Which of the crystals of space group C2/m has the wanted mean nearest-neighbour distance

We search 14 crystals of space group C2/m for one whose mean nearest-neighbour distance equals 2.36 Å within 0.03 Å. Each candidate in turn gets a calculation with PBEsol in GPAW 26.7.0. The table below lists the mean atomic mass of each candidate, which is already known:

| candidate | mean atomic mass (u) |
|---|---|
| Ag3Mo5 | 100 |
| CoGe | 66 |
| VP2 | 38 |
| Na4AlGaNi2F14 | 26 |
| HfNb2MoC4 | 64 |
| AlGaCu2O4 | 36 |
| Hf4ZnSn | 150 |
| Na4NiPdAs4 | 56 |
| Li4NiPdAs4 | 49 |
| Na6LiAuS4 | 39 |
| Ta4WC5 | 97 |
| Sr2HfSnO6 | 57 |
| K4NiPdAs4 | 62 |
| WSi2GeO8 | 37 |

Earlier results for crystals of space group C2/m guide the search. In these crystals, the mean nearest-neighbour distance is mostly larger when the mean atomic mass is higher.

We begin with Ag3Mo5 and obtain 2.58 Å. The result lies above the target. We therefore turn to CoGe, whose mean atomic mass of 66 u is lower, and obtain 2.37 Å. This value meets the target of 2.36 Å, so the search has found its crystal.